**Search among crystals with the half-Heusler structure for a given minimum optical phonon frequency**

Sought: which of 9 crystals with the half-Heusler structure has a minimum optical phonon frequency of 162.2 cm⁻¹, within 4.0 cm⁻¹. The minimum optical phonon frequency is calculated with optB88-vdW in VASP, one candidate at a time. Listed below is the mean atomic mass of each candidate, known beforehand.

```json
[
  {"candidate": "HfAlPd", "mean atomic mass (u)": 104.0},
  {"candidate": "HfAlAu", "mean atomic mass (u)": 134.1},
  {"candidate": "TiPtSi", "mean atomic mass (u)": 90.3},
  {"candidate": "LiSnBi", "mean atomic mass (u)": 111.5},
  {"candidate": "ZrPtSi", "mean atomic mass (u)": 104.8},
  {"candidate": "NbNiSi", "mean atomic mass (u)": 59.9},
  {"candidate": "HfPtSi", "mean atomic mass (u)": 133.9},
  {"candidate": "TaNiSi", "mean atomic mass (u)": 89.2},
  {"candidate": "HfAlCu", "mean atomic mass (u)": 89.7}
]
```

Among crystals with the half-Heusler structure, a higher mean atomic mass has mostly gone with a lower minimum optical phonon frequency in earlier results. The choice is guided by this.

First candidate: LiSnBi. Result: 95.1 cm⁻¹.

Below target, so the next candidate has a lower mean atomic mass: TaNiSi at 89.2 u, giving 226.5 cm⁻¹.

A straight line through the last two points meets the target at a mean atomic mass of about 100.1 u. HfAlPd is taken as nearest, at 104.0 u, and gives 163.8 cm⁻¹.

The target of 162.2 cm⁻¹ is met by this crystal. The search is complete after three runs.